This section finds the share of Te replaced by Se at which AlTe (single layer) has an ionisation energy of 5.644 eV, within 0.004 eV. The runs use HSE06@PBE in GPAW. The structures used here come from an earlier relaxation with r2SCAN. The calculations cover only the settings 0, 50, 83.3 and 100 %.

The first setting is 100 %. It gives 5.696 eV. Too high a result at the end of the range leaves only one direction open. The first run gave such a result. The next run therefore uses 83.3 %. It yields 5.647 eV. This meets the target of 5.644 eV within the tolerance. The search is complete.